**Search over biaxial strain in the (001) plane for a target density of Ba2TiNbO6 (P4/mmm)**

At which biaxial strain in the (001) plane does the density of Ba2TiNbO6 (P4/mmm) reach 6.460 g/cm³, within 0.020 g/cm³? optB88-vdW calculations in VASP 6.6.1 answer this. Calculations are limited to the settings -2, -1, 0, +1 and +2 %.

A first calculation at 0 % yields 6.283 g/cm³. The value so far is too low. Since stretching a crystal usually lowers its density, the next setting is −2 %, which gives 6.452 g/cm³. The result is close enough to 6.460 g/cm³, and the search ends here.